Search among crystals that contain lanthanum for a crystal with a prescribed Debye temperature

Calculations with MACE at the MACE-MPA-0 level were carried out candidate by candidate to find which of 10 crystals that contain lanthanum has a Debye temperature of 664 K within 20 K.

The following table collects the mean nearest-neighbour distances of the candidates, which are known from earlier calculations.

| candidate | structure | mean nearest-neighbour distance (Å) |
|---|---|---|
| LaNbO4 | P2/c | 2.015 |
| La2AlRuO6 | R-3 | 2.035 |
| LaScAl2O6 | P4/mmm | 1.999 |
| LaAuS2 | Pnnm | 2.478 |
| LaCo3Ni2 | Cmmm | 2.490 |
| LaAlO3 | cubic perovskite | 2.065 |
| La2Te2BrCl | Pmc2_1 | 3.139 |
| La5AlO9 | R3 | 2.173 |
| LaLuScAlO6 | R3 | 2.043 |
| LaAl3Pd2 | P6/mmm | 2.752 |

Earlier results for crystals that contain lanthanum show that those with a larger mean nearest-neighbour distance mostly have a lower Debye temperature. This guides the choice among the candidates.

Calculated first, La2AlRuO6 has a Debye temperature of 407 K. Being too low, this led us to a candidate with a smaller mean nearest-neighbour distance, namely LaScAl2O6 (1.999 Å), for which the calculation gives 672 K. With this result, the search has found the crystal it was looking for, after two runs.